Looking through crystals of space group R-3 that contain oxygen for a target refractive index at 589 nm with excitons

I looked for a crystal with a refractive index at 589 nm with excitons of 2.012, within 0.010, among 10 crystals of space group R-3 that contain oxygen, working through them one at a time with HSE06+BSE in VASP 6.6.1. For the structures, I took the ones previously relaxed with HSE06.

Below is a table of the candidates with their mean atomic mass, known in advance.

\begin{tabular}{lr}
\hline
candidate & mean atomic mass (u) \\
\hline
MgTiO3 & 24 \\
ZnSiO3 & 28 \\
MgHfO3 & 50 \\
ScInB2O6 & 28 \\
ZnGeO3 & 37 \\
Ba2TaBiO6 & 76 \\
ZrCdO3 & 50 \\
La2MgSiO6 & 43 \\
MgSiO3 & 20 \\
MgZrO3 & 33 \\
\hline
\end{tabular}

The choice was guided by earlier results for crystals of space group R-3 that contain oxygen, where those with a higher mean atomic mass mostly also have a higher refractive index at 589 nm with excitons. My first choice was ScInB2O6, and its refractive index at 589 nm with excitons turned out to be 1.940. That is too low, so next I took a crystal with a higher mean atomic mass: MgZrO3, whose mean atomic mass is 33 u. It gave 2.020. That matches 2.012, so this crystal is the one the search was after.